# Finding the biaxial strain in the (0001) plane that gives SrTiNi2Bi2 (R3m) a target volume per atom

The task is to find the biaxial strain in the (0001) plane that gives SrTiNi2Bi2 (R3m) a volume per atom of 23.62 Å³, to within 0.04 Å³. The runs use MACE-MPA-0 in MACE 0.3.16. Calculations are available only at the following settings: -1.6, -0.8, 0, +0.8 and +1.6 %.

The first run, at 0 %, gives 23.34 Å³. The value so far is too low. Since stretching a crystal usually gives it more volume, the next run moves to +0.8 %, which gives 23.52 Å³. The linear estimate from the last two runs is about +1.24 %. We take +1.6 %, the nearest setting available, and obtain 23.70 Å³. No available setting reaches the tolerance. The results for +0.8 % and +1.6 %, which are neighbours, lie on either side of the target of 23.62 Å³. Choosing the closer one gives +1.6 % with 23.70 Å³. On a straight line between them the target lies at about +1.24 %.

Each run mentioned so far appears in the table below, listed in the order of calculation.

```
strain (%),volume per atom (Å³)
0,23.34
0.8,23.52
1.6,23.70
```